## The band gap of crystals that contain germanium: locating a match

We search among 11 crystals that contain germanium for one with a band gap of 1.647 eV within 0.070 eV, computing one candidate after the other with AM05 in VASP 6.6.1.

The table below lists the mean nearest-neighbour distance for each candidate, taken from earlier calculations.

```
candidate,mean nearest-neighbour distance (Å)
GeC7 (P-43m),1.6471
InCuGeSe4 (I-4),2.4249
Si7Ge (P-43m),2.3625
ZnGeP2 (I-42d),2.3444
GeBi2Te2Se2 (I-4m2),2.9243
SiGe (Pmc2_1),2.3843
SiGe2SnO8 (Cmmm),1.8646
CaZn2Ge2 (P4/nmm),2.6282
Ge3Sn (P-4m2),2.5390
Ge2Pb (P-6m2),2.5720
SiGe3 (P-6m2),2.4220
```

Among crystals that contain germanium, a larger mean nearest-neighbour distance mostly goes with a smaller band gap, according to earlier results. This guides our choice of candidates.

A first calculation for GeC7 yields 2.236 eV. Too high, so we turn to a larger mean nearest-neighbour distance and pick SiGe2SnO8 (1.8646 Å). The result is 1.685 eV. With this the target 1.647 eV is reached, and this crystal is our answer. The search uses two runs.